What pressure puts the lattice parameter a of KLiTe2 (P6_3/mmc) at 4.638 Å? Within 0.020 Å is good enough. We try settings one by one with PBEsol in GPAW 26.7.0. The choices are 0, 1.5, 3 and 6 GPa. Those are the only settings we can run.

We start at 6 GPa. That gives 4.436 Å.

Right now we are too low. Here is the physics: pressure usually shortens the lattice parameters. That points to 1.5 GPa. The result is 4.755 Å.

Draw a straight line through the last two runs. It hits the target at about 3.2 GPa. The nearest setting we can use is 3 GPa. There we get 4.650 Å.

That is close enough to 4.638 Å. The search is done after three runs.